We calculate the shear modulus of 11 crystals that contain barium one after another, with optB88-vdW in CP2K 2026.2, until one lands within 4.00 GPa of 89.80 GPa.

Earlier calculations give the mean nearest-neighbour distance of each candidate:

```
candidate         structure  mean nearest-neighbour distance (Å)
BaIBr                  P3m1                                 3.32
BaTiO3     cubic perovskite                                 2.18
Ba2TiO4              I4/mmm                                 2.23
Ba3SrBiSb              Imm2                                 3.58
BaB6                  Pm-3m                                 1.95
Ba3SrBiSb              Pmmm                                 3.59
Ba3SrSb2               Immm                                 3.56
Ba2HfO4              I4/mmm                                 2.27
BaSnO3     cubic perovskite                                 2.28
BaZrS3                 P3m1                                 2.70
Ba2ZrO4              I4/mmm                                 2.28
```

In crystals that contain barium, a larger mean nearest-neighbour distance usually comes with a lower shear modulus, according to earlier results. The search relies on this.

The candidate Ba3SrSb2 goes first and gives 15.33 GPa.

That is too low, so the next candidate has a smaller mean nearest-neighbour distance: BaSnO3, at 2.28 Å. It gives 91.64 GPa.

That is within the tolerance, so this crystal is the one sought. The search stops here.